Question: at which strain along [0001] under uniaxial stress does the minimum direct gap of Li3AlH6 (R-3) reach 3.86 eV, within 0.01 eV? Answered with PBE+D3(BJ) calculations in SIESTA. Only the settings 0, +1, +2 and +3 % are open for runs.

First run at 0 %: 3.96 eV. The first run used a setting at one end of the available range, and its value came out too high. Only settings on one side remain, so the next run uses +2 %. It gives 3.89 eV. Drawing a straight line through the last two results gives about +2.9 %. +3 % is the nearest setting and yields 3.86 eV. That is near enough to 3.86 eV, so the search ends after three runs.

Runs, in the order made:

| strain (%) | minimum direct gap (eV) |
|---|---|
| 0 | 3.96 |
| 2 | 3.89 |
| 3 | 3.86 |